**HfNb7C2N6 (Pmm2): adjusting pressure to reach a given volume per atom**

At what pressure does the volume per atom of HfNb7C2N6 (Pmm2) reach 10.96 Å³, within 0.02 Å³? We answer this with revTPSS calculations in VASP. Calculations can only be run at the following settings: 0, 5, 10 and 15 GPa.

A first calculation at 10 GPa yields 10.81 Å³. So far the result is too low, and pressure lowers the volume per atom. That points to 5 GPa, which gives 10.97 Å³.

That is within the tolerance of the target, so the search stops here. By interpolation, the value 10.96 Å³ itself lies at about 5.31 GPa.